The strain along [010] under uniaxial stress at which the uniaxial stress of Ta2WCN2 (Amm2) attains 12.5 GPa, within 1.0 GPa, was located by means of PET-OMAD-S calculations in UPET 0.3.1. Runs are available at -3, -1.5, +1.5 and +3 % and at no other settings.

At +1.5 %, the initial run gave a value of 6.3 GPa. The next setting, +3 %, was selected on physical grounds: the value so far was too low, and more stretching needs more tensile stress. This run gave 11.9 GPa. With this value inside the tolerance, the search was concluded.